Which of 10 crystals that contain titanium has a maximum zone-centre phonon frequency without LO shift of 705.76 cm⁻¹, within 20.00 cm⁻¹? The maximum zone-centre phonon frequency without LO shift is calculated with MACE-MPA-0+D3(BJ) in MACE, one candidate at a time.

From earlier calculations, the candidates have the following mean nearest-neighbour distances:

\begin{tabular}{lrr}
\hline
candidate & structure & mean nearest-neighbour distance (Å) \\
\hline
ZrHfTi2S8 & Pmm2 & 2.411 \\
ZrTi2S6 & P-3m1 & 2.470 \\
ZrTi2Pb3O9 & Cmmm & 2.102 \\
CaSc2TiO6 & Imm2 & 1.970 \\
LiHfTiBiO6 & F-43m & 2.120 \\
HfTi2Pb3O9 & Cm & 2.031 \\
BaTiSO2 & Pmm2 & 2.177 \\
TiPbBi2O6 & R3 & 2.108 \\
HfTiAs2Br2 & Pm & 2.608 \\
ZrTiP2Cl2 & Pm & 2.500 \\
\hline
\end{tabular}

Among crystals that contain titanium, earlier results link a larger mean nearest-neighbour distance to a lower maximum zone-centre phonon frequency without LO shift in most cases. The search uses this.

For ZrTi2S6, the first candidate, the maximum zone-centre phonon frequency without LO shift comes out as 354.05 cm⁻¹. This is too low, so the next candidate has a smaller mean nearest-neighbour distance: LiHfTiBiO6, at 2.120 Å. It gives 890.71 cm⁻¹. Linear estimate: a mean nearest-neighbour distance of about 2.241 Å. Nearest remaining candidate: BaTiSO2, at 2.177 Å, giving 704.95 cm⁻¹. With this result, the crystal sought is found after three runs.